## Finding the biaxial strain in the (11-20) plane at which TiO2 (P3_221) reaches a set band gap

The task is to find the biaxial strain in the (11-20) plane at which TiO2 (P3_221) has a band gap of 3.29 eV, to within 0.01 eV. I use PBEsol in VASP for the runs. Only the following settings can be used for a run: -2.4, -1.2, 0, +1.2 and +2.4 %.

The run at 0 % comes first and gives 3.39 eV. Too high so far. I need a second point to see the direction, and the run at -1.2 % gives 3.48 eV. From the last two runs, a linear estimate gives roughly +1.3 %. I use +1.2 %, as close as the settings allow, and get 3.35 eV. A straight line through the last two runs reaches the target at about +2.3 %. The nearest available setting is +2.4 %, which gives 3.30 eV. That is within the tolerance, so the search stops here.